### Finding the pressure that gives Fe2CoO4 (spinel) a chosen mean nearest-neighbour distance

The task here is to find the pressure that brings the mean nearest-neighbour distance of Fe2CoO4 (spinel) to 1.9772 Å, with a tolerance of 0.0010 Å. The answer comes from calculations with r2SCAN using VASP. Calculations are available only at the following settings: 0, 1.5, 3 and 6 GPa.

The first run, at 0 GPa, gives 1.9831 Å. The value so far is too high. Since pressure usually brings the atoms closer together, the next setting should lie on the side this indicates, so we try 3 GPa. It gives 1.9712 Å. From a straight line through the two most recent results, the target lies at about 1.5 GPa. So the next run is at 1.5 GPa, the nearest available setting. It gives 1.9768 Å. The result lies within the tolerance, so no further runs are needed.

All the runs discussed so far appear in the table below, listed in the order they were done.

```
pressure (GPa)  mean nearest-neighbour distance (Å)
0                                            1.9831
3                                            1.9712
1.5                                          1.9768
```